**Candidates among crystals of three elements for a required maximum zone-centre phonon frequency without LO shift**

To find which of 11 crystals of three elements has a maximum zone-centre phonon frequency without LO shift of 615.8 cm⁻¹ within 30.0 cm⁻¹, calculations with MACE-MPA-0 in MACE were carried out candidate by candidate. The mean nearest-neighbour distance of each candidate, as known from earlier calculations, is listed in the following table.

| candidate | structure | mean nearest-neighbour distance (Å) |
|---|---|---|
| YInAu2 | Heusler | 3.04 |
| Ni3Au2Sb2 | Cm | 2.59 |
| Al5Ga3Au4 | P-42m | 2.63 |
| ScCrB4 | Pmmm | 1.93 |
| ScBiO3 | R-3c | 2.16 |
| Fe6Pd5Pt | P4/mmm | 2.69 |
| HfTiC | R3m | 2.18 |
| Ge2CO6 | C222 | 1.56 |
| Hf3NbO8 | Cmmm | 2.18 |
| Eu3CoO4 | Pm-3m | 2.46 |
| AlInO3 | R3 | 1.97 |

In the search, use was made of the tendency, seen in earlier results for crystals of three elements, of a larger mean nearest-neighbour distance to go mostly with a lower maximum zone-centre phonon frequency without LO shift.

The search was begun with Ni3Au2Sb2, for which 196.1 cm⁻¹ was obtained. This result is too low, so a candidate with a smaller mean nearest-neighbour distance was taken next: AlInO3, with a mean nearest-neighbour distance of 1.97 Å. It gave 623.3 cm⁻¹. The result matches the target of 615.8 cm⁻¹, and the search among the crystals was ended.